Selecting by maximum zone-centre phonon frequency without LO shift among crystals of space group P6/mmm

My question here is which of 10 crystals of space group P6/mmm reaches a maximum zone-centre phonon frequency without LO shift of 268.7 cm⁻¹, with a tolerance of 20.0 cm⁻¹. I answered it by calculating candidates one after another with r2SCAN in VASP 6.6.1. The following table summarises the mean nearest-neighbour distance of each candidate, taken from calculations carried out earlier.

| candidate | mean nearest-neighbour distance (Å) |
|---|---|
| PrHg2 | 3.059 |
| LuB2 | 2.123 |
| YB2 | 2.175 |
| LaGe2 | 2.809 |
| LaB2 | 2.242 |
| HfBe2 | 2.352 |
| LaGa2 | 2.767 |
| YGa2 | 2.665 |
| WO3 | 1.906 |
| ScB2 | 2.056 |

Earlier results for crystals of space group P6/mmm show that those with a larger mean nearest-neighbour distance mostly have a lower maximum zone-centre phonon frequency without LO shift. I use this to guide the choice of the next candidate. I began with ScB2, for which the maximum zone-centre phonon frequency without LO shift comes out as 758.6 cm⁻¹. Too high. The next choice is therefore YGa2, with a larger mean nearest-neighbour distance of 2.665 Å. Its result is 278.6 cm⁻¹. I stop here, since this crystal meets the target of 268.7 cm⁻¹.